For Ti2N (I4_1/amd), we search for the biaxial strain in the (001) plane that gives a density of 4.87 g/cm³, with a tolerance of 0.01 g/cm³. The calculations use PET-OMAD-S in UPET. Runs can only be done at the following settings: -2, -1, 0, +1 and +2 %.

At 0 %, our first calculation gives 4.93 g/cm³. A value that is too high has to be corrected, and because stretching a crystal usually lowers its density, the correction means going to +2 %. That run gives 4.82 g/cm³. Drawing a straight line through the last two results, the target lies near +1.1 %. The nearest available setting, +1 %, gives 4.87 g/cm³. The result lies within the tolerance, which completes the search.

To keep track of what was done, the runs are summarised here in the order they were made.

| strain (%) | density (g/cm³) |
|---|---|
| 0 | 4.93 |
| 2 | 4.82 |
| 1 | 4.87 |